### Searching among films that contain aluminium for a target minimum direct gap

For a set of 10 films that contain aluminium, the task is to find one with a minimum direct gap of 2.748 eV, within 0.080 eV. Candidates are calculated one by one with PBEsol in the unnamed code.

Values of mean nearest-neighbour distance from earlier calculations are collected for all candidates in the following table.

```
candidate             crystal structure    film  mean nearest-neighbour distance (Å)
AlAuAsBr(010)                        Cc  22.8 Å                                 2.44
Al3BiAs2(100)                     I-4m2   4.2 Å                                 2.45
Al2GaInN4(100)                      I-4  11.4 Å                                 1.88
AlGaIn4As6(010)                      Cm   6.3 Å                                 2.54
AlGaAg2As2I2(100)                    C2   6.1 Å                                 2.52
TaAlO4(010)                        Pbcn  16.9 Å                                 1.85
AlGaInAs3(10-10)                 P6_3mc   3.5 Å                                 2.44
AlN(110)                    zinc blende   6.2 Å                                 1.82
Al3In3SbAs3P2(10-10)               P31m  18.6 Å                                 2.47
ScAl2InN4(11-20)                   P3m1   5.0 Å                                 1.91
```

The next candidate was chosen using a trend from earlier results for films that contain aluminium: a larger mean nearest-neighbour distance mostly goes with a smaller minimum direct gap.

We start with Al3In3SbAs3P2(10-10), which gives a minimum direct gap of 0.983 eV.

Too low, so a crystal with a smaller mean nearest-neighbour distance is tried: AlN(110), at 1.82 Å, which gives 2.721 eV.

This is within the tolerance, and the search ended after two runs with this crystal.